GFN1-xTB calculations in tblite are run on 13 crystals of space group P3m1, one at a time, until one shows an elastic constant C44 of 11.3 GPa within 2.0 GPa.

From earlier calculations, the candidates have the following mean nearest-neighbour distances:

<table>
<tr><th>candidate</th><th>mean nearest-neighbour distance (Å)</th></tr>
<tr><td>GaInAsP</td><td>2.478</td></tr>
<tr><td>Ga3InP4</td><td>2.445</td></tr>
<tr><td>AlInP2</td><td>2.437</td></tr>
<tr><td>Ga3InAsN3</td><td>2.111</td></tr>
<tr><td>ZrWSe3S</td><td>2.561</td></tr>
<tr><td>AlGaIn2P4</td><td>2.472</td></tr>
<tr><td>TiGe3C4</td><td>1.967</td></tr>
<tr><td>TaSi3Ge3C</td><td>2.238</td></tr>
<tr><td>Si5PbC6</td><td>1.942</td></tr>
<tr><td>Si2Ge4SnPb</td><td>2.511</td></tr>
<tr><td>In4As3P</td><td>2.610</td></tr>
<tr><td>Ga5BAs6</td><td>2.382</td></tr>
<tr><td>AlGa5As6</td><td>2.477</td></tr>
</table>

In earlier results on crystals of space group P3m1, the elastic constant C44 was mostly lower for those with a larger mean nearest-neighbour distance. This trend guides the choice.

We begin with Si5PbC6. Its elastic constant C44 comes out as 96.3 GPa. The result lies above the target. A crystal with a larger mean nearest-neighbour distance comes next, In4As3P (2.610 Å), and gives 12.4 GPa. This is the crystal the search was looking for. It took two runs.